Calculations with the chgnet package at the CHGNet 0.3.0 level were used to find the biaxial strain in the (110) plane for which the strain normal to the plane of MgZnCu6 (P4/mmm) lies within 0.2 % of 0.9 %. Only a fixed set of settings could be run, namely -1.6, -0.8, +0.8 and +1.6 %.

My first calculation was made at +0.8 % and gave -1.0 %. The last result was too low, and because a crystal that is stretched in a plane usually gets thinner across it, the following run used -0.8 %. It returned 1.0 %. The result meets the target of 0.9 % within the tolerance, which ended the search after two runs. An interpolation between the runs places the exact value of 0.9 % at about -0.720 %.